**The band gap across crystals that contain sulfur and the choice of a candidate**

Which of 13 crystals that contain sulfur has a band gap of 1.57 eV, to within 0.07 eV? To answer this, the band gap is calculated candidate by candidate with BEEF-vdW, using VASP 6.6.1. Values of the formation energy from earlier calculations are available for all candidates and are listed below.

```
candidate            formation energy (eV/atom)
Pt4Se3S (Pm-3m)                           0.024
TlCuS2 (P-4m2)                           -0.244
Cu2HgSnTeSeS2 (Cm)                       -0.225
ZnCu2SnSe2S2 (Fmm2)                      -0.446
BaSrCu2S2F2 (P4mm)                       -2.164
Pb2Se3S (Fmm2)                           -0.355
GaCuS2 (I-42d)                           -0.636
InAgS2 (I-42d)                           -0.484
AgGaS2 (I-42d)                           -0.570
Ga2Fe2S5 (P-3m1)                         -0.482
AlGaIn2S4 (I-42m)                        -0.757
MgS (P4_2/mnm)                           -1.514
PbSeS (Ima2)                             -0.363
```

Since earlier results for crystals that contain sulfur show a smaller band gap mostly accompanying a higher formation energy, this relation serves as a guide in the search.

1. As the first candidate we take MgS. Its band gap comes out at 3.55 eV.
2. The result is above the target, so we continue with PbSeS, a candidate with a higher formation energy (-0.363 eV/atom), and obtain 0.19 eV.
3. By a straight line through the last two results, the target lies near a formation energy of -0.836 eV/atom. AlGaIn2S4 comes closest among the rest (-0.757 eV/atom) and gives 0.33 eV.

In total, three runs were carried out, and the search ends without locating the wanted crystal. From the trend in the results and the guiding rule, its formation energy ought to lie between -1.514 eV/atom and -0.757 eV/atom, but the remaining candidates all fall outside this window. The nearest value found belongs to AlGaIn2S4 and amounts to 0.33 eV.